Task: find the strain along [11-20] under uniaxial stress at which AlGa5N6 (P3m1) has a transverse strain of 0.13 % ± 0.02 %, using PBEsol in VASP. No setting other than -1, -0.5, +0.5 and +1 % can be run.

The run at −1 % comes first and returns 0.24 %.

The current result is too high. Because a crystal that is stretched in one direction usually shrinks across it, the step goes to +0.5 %. It gives −0.13 %.

A straight line through the last two results points to roughly −0.55 %. We take −0.5 %, the nearest setting available, and get 0.12 %.

The result is close enough to 0.13 %, and the search ends here.